The search covers 12 crystals that contain lanthanum. Density is calculated successively with SevenNet-l3i5 in SevenNet 0.13.0 until a value within 0.1 g/cm³ of 5.4 g/cm³ is found.

The following table lists the known mean atomic mass of each candidate.

```
candidate,structure,mean atomic mass (u)
NaLaHfTiO6,F-43m,48
LaZn2,Imma,90
La2ZnSnO6,R-3,56
LaYAl2O6,P-3m1,38
KNaLa2Sn4O12,Pmm2,50
LaNi5,P6/mmm,72
LaRu2Si2,I4/mmm,79
LaTiSbO6,P312,45
NaLaVO4,I4mm,40
La2MnFeSi2,P-4m2,74
La2YAlO6,R-3,49
LaTiAgO4,I4mm,51
```

For crystals that contain lanthanum, earlier results indicate that the density is mostly higher where the mean atomic mass is higher. Candidates are selected accordingly. LaTiAgO4 is calculated first. Result: 6.4 g/cm³. The value is too high. NaLaVO4, whose mean atomic mass is lower at 40 u, is calculated next and gives 5.0 g/cm³. Fitting a straight line to the last two points gives a mean atomic mass of about 43 u. LaTiSbO6, at 45 u, is the nearest match left. It yields 5.4 g/cm³. This is the crystal being searched for, and the search ends.